Here we search for one setting. What thickness of a film with (100) faces brings the electron affinity of SrCl2 (Pnnm) to 2.076 eV? We accept any result within 0.008 eV. The runs use VASP 6.6.1 with r2SCAN. Our choice is limited to 6.6, 9.9, 13.2 and 16.5 Å. Any other setting is outside what we can compute.

We start at 9.9 Å. The result is 2.025 eV. The result lies below the target. One run gives no direction, so we test 16.5 Å. That gives 2.106 eV. Now the target is bracketed. It falls between the values at 9.9 Å and 16.5 Å. We run at 13.2 Å, in between. The result is 2.074 eV. This is within the tolerance, and the search ends. In total we made three runs.